The density of crystals of four elements and the search for a set value

Among 13 crystals of four elements, we look for a density of 6.32 g/cm³. A deviation of up to 0.08 g/cm³ is accepted. Candidates are calculated one by one with r2SCAN, using the unnamed plane-wave code. Known in advance: the mean atomic mass of each candidate. Here it is:

| candidate | structure | mean atomic mass (u) |
|---|---|---|
| MgZnCd2Se4 | Amm2 | 78.80 |
| AlInSn4P2 | P-6m2 | 84.82 |
| Zn3CdTe3Se | P3m1 | 96.29 |
| AlGa2In2As5 | R3m | 77.07 |
| TiNbSi2Ge2 | F222 | 57.03 |
| ZnHgAsBr | R3m | 105.20 |
| NaLiNb2O6 | C2/c | 31.17 |
| ScAlIn2N4 | P-42m | 44.70 |
| KLaHf2S6 | P4/mmm | 72.73 |
| AlCdAsS | R3m | 61.59 |
| CaCuAuSn2 | P1 | 107.60 |
| AlInBAs3 | Cm | 62.90 |
| GeSn4Te4Se | R3m | 113.68 |

In crystals of four elements, mean atomic mass and density mostly rise together: a higher mean atomic mass goes with a higher density. Earlier results show this, and we use it here.

We start with ScAlIn2N4. The result is 5.36 g/cm³. This is too low. So the next crystal should have a higher mean atomic mass. We take KLaHf2S6, with mean atomic mass 72.73 u. It gives 4.99 g/cm³. The result for KLaHf2S6 moved away from the target. This goes against the rule of thumb. So mean atomic mass is not all that counts. The search goes on. Since the result is too low, we choose a crystal with a higher mean atomic mass. This is CaCuAuSn2, at 107.60 u. Its result is 7.82 g/cm³. A straight line through the last two results reaches the target at a mean atomic mass near 89.12 u. The closest candidate still left is AlInSn4P2 (84.82 u), which gives 5.86 g/cm³. A straight line through the last two results puts the target at a mean atomic mass of about 90.17 u. Of the remaining candidates, Zn3CdTe3Se comes nearest (96.29 u). It gives 5.58 g/cm³. For Zn3CdTe3Se, the value moved the wrong way. The mean atomic mass alone does not decide the result. We continue. Since the result is too low, we choose a crystal with a higher mean atomic mass. This is ZnHgAsBr, at 105.20 u. Its result is 6.35 g/cm³. This is the crystal we wanted. It took six runs.